This search identifies, among 11 films that contain lead, a crystal whose ionisation energy equals 5.269 eV within 0.050 eV, calculating one candidate at a time (HSE06, VASP 6.6.1). The calculations use structures previously relaxed with PBEsol. Earlier calculations give the band gap of each candidate:

```
candidate        crystal structure                    film  band gap (eV)
GePbSeS(100)                Pmn2_1                  10.2 Å          0.875
PbSnS2(100)                   C2/m                   8.2 Å          1.469
CdPb3S4(11-20)                R-3m                   4.1 Å          2.788
Mg2PbSe3(001)                    –  9 Å, Mg at the surface          0.912
SnPb2TeSe2(010)               Immm                  13.1 Å          0.730
Pb3Se2S(100)                  Immm                   8.5 Å          1.670
SnPbTeS(11-20)                 R3m                   8.6 Å          1.298
EuPb2S3(001)                     –  9 Å, Pb at the surface          0.889
CdPbTe2(11-20)                R-3m                   8.8 Å          1.125
Sn2PbSe3(11-20)              P-3m1                   4.2 Å          1.763
Pb2SeS(100)                 P4/nmm                   4.3 Å          2.244
```

Guided by earlier results, in which films that contain lead with a larger band gap mostly show a higher ionisation energy, the search proceeds accordingly.

1. First, CdPbTe2(11-20) is calculated: 5.047 eV.
2. Too low. A larger band gap is needed, so PbSnS2(100) (band gap 1.469 eV) is calculated, giving 4.821 eV.
3. Contrary to the rule of thumb, PbSnS2(100) moved the result away from the target. The band gap alone does not decide, and the search goes on. To raise the result, the next candidate has a larger band gap: Pb2SeS(100) at 2.244 eV, yielding 5.243 eV.

This crystal fulfils the requirement, and the search is complete after three runs.